The question here is which biaxial strain in the (10-10) plane sets the volume per atom of Al2O3 (R-3c) to 8.66 Å³, within 0.01 Å³, and we answer it with PBEsol calculations in VASP 6.6.1. The available settings are 0, +0.75, +1.5 and +2.25 %, and no others.

We start at 0 % and obtain 8.56 Å³.

The current result is too low. It is known that stretching a crystal usually gives it more volume. The search accordingly steps to +0.75 %, where the value becomes 8.66 Å³. The result meets the target within the tolerance, and the search stops after two runs.